In this example we wanted to know at which biaxial strain in the (111) plane the mean nearest-neighbour distance of Ge (diamond) reached 2.4772 Å, within 0.0005 Å. We answered this with r2SCAN-L calculations in VASP 6.6.1. We could only run calculations at 0, +1, +2 and +3 %, so we limited the search to these settings.

The first run, at 0 %, gave 2.4739 Å. We were too low at this stage. Since stretching a crystal usually moves its atoms apart, we moved to +1 %, on the side that should correct this. That run gave 2.4770 Å. Since this was close enough to the target of 2.4772 Å, no further runs were needed.